The minimum direct gap of Ba2ZrPbO6 (Fm-3m) should come to 2.337 eV, within 0.020 eV. Runs with PBE+rVV10L in VASP 6.6.1 search for the biaxial strain in the (001) plane that gives it. Structures come from an earlier relaxation with PBE. Runs are possible only at -3, -2, -1 and 0 %.

At 0 %, the first run gives 2.047 eV. The opening run took the outermost setting and fell short of the target. This leaves a single direction open. Moving to -2 % gives 2.335 eV. That is close enough to the target of 2.337 eV, and the search stops after two runs.